Finding the strain along [11-20] under uniaxial stress that gives SrMg2Bi2 (P-3m1) a target density

The aim of this search is to find the strain along [11-20] under uniaxial stress at which the density of SrMg2Bi2 (P-3m1) reaches 6.118 g/cm³, within 0.007 g/cm³. Each run is an LDA calculation in SIESTA 5.4.2. Calculations are possible at -2.4, -1.2, 0, +1.2 and +2.4 %. Settings in between these values are not covered.

At 0 %, the first calculation gives 6.053 g/cm³. So far the value is too low. It is known that stretching a crystal usually lowers its density, and this points to -1.2 % as the next setting. The run there returns 6.086 g/cm³. From the last two runs, a linear estimate puts the target at about -2.4 %. The run is made at -2.4 %, the nearest available setting, and gives 6.119 g/cm³. The search is complete after three runs, because this value is within the tolerance.